Task: find the biaxial strain in the (0001) plane at which Na3Sb (P6_3/mmc) has a strain normal to the plane of −0.238 % ± 0.030 %, using r2SCAN in the unnamed code. Only -1.5, -0.75, +0.75 and +1.5 % are available as settings for the runs.

The first run, at +0.75 %, gives −0.121 %. So far the result is too high, and a crystal that is stretched in a plane usually gets thinner across it. The search therefore moves to +1.5 % and obtains −0.231 %. The result is close enough to −0.238 %, and the search ends here.